# Which of the crystals that contain selenium meets a target transverse speed of sound

Calculations with PBE in VASP search 11 crystals that contain selenium for a transverse speed of sound of 3.979 km/s, within 0.030 km/s, one candidate at a time. The following table reports the volume per atom of each candidate as known from earlier calculations.

```json
[
  {"candidate": "Zn2TeSe (P4/mmm)", "volume per atom (Å³)": 21.784},
  {"candidate": "Cd3Te2Se (Imm2)", "volume per atom (Å³)": 33.991},
  {"candidate": "Ba3PbSe4 (Pm-3m)", "volume per atom (Å³)": 35.284},
  {"candidate": "CdHg3SeS3 (Amm2)", "volume per atom (Å³)": 27.705},
  {"candidate": "CsSe2O6 (Fd-3m)", "volume per atom (Å³)": 13.728},
  {"candidate": "Zn4Te2SeS (P3m1)", "volume per atom (Å³)": 25.651},
  {"candidate": "MgZn3Se4 (P-43m)", "volume per atom (Å³)": 24.410},
  {"candidate": "MgCd2SeS2 (P3m1)", "volume per atom (Å³)": 26.286},
  {"candidate": "Mg5HgTe4Se2 (P3m1)", "volume per atom (Å³)": 32.198},
  {"candidate": "LiPSe2 (C2/m)", "volume per atom (Å³)": 21.929},
  {"candidate": "CdPbTeSe (R3m)", "volume per atom (Å³)": 29.254}
]
```

Earlier results indicate that, within crystals that contain selenium, the transverse speed of sound is mostly lower where the volume per atom is larger. This trend guides the selection. First in line is Mg5HgTe4Se2, with a calculated transverse speed of sound of 1.751 km/s. The result falls short of the target. We turn to a crystal with a smaller volume per atom, Zn2TeSe with 21.784 Å³, and obtain 2.092 km/s. That is too low, so the next candidate has a smaller volume per atom: CsSe2O6, at 13.728 Å³. It gives 3.973 km/s. This crystal fits the target of 3.979 km/s, and the search concludes after three runs in total.